The question is which of 10 crystals of space group C2 has a density of 3.10 g/cm³, within 0.20 g/cm³. The density is calculated with PBEsol in VASP, one candidate at a time. The candidates are listed below together with their known mean atomic mass.

| candidate | mean atomic mass (u) |
|---|---|
| In2Ag2TeSe3 | 101.24 |
| MgZn2O3 | 33.84 |
| TiWSi2Ge2 | 72.19 |
| ZnAu2SiSe2S2 | 88.68 |
| MgZn3C4N8 | 23.78 |
| Si5C7 | 18.71 |
| NaGaSiGeO6 | 28.94 |
| AlIn3Hg2Se8 | 100.31 |
| FeNi2Pd2Pt | 96.86 |
| RbK3Ta4O12 | 55.93 |

The choice is guided by earlier results for crystals of space group C2, in which the mean atomic mass and the density mostly rise together.

The crystal RbK3Ta4O12 comes first, and its density turns out to be 5.84 g/cm³.

That is too high, so a crystal with a lower mean atomic mass is chosen next: MgZn3C4N8, whose mean atomic mass is 23.78 u. It gives 2.98 g/cm³.

With this the result falls inside the tolerance, which identifies the crystal that was looked for.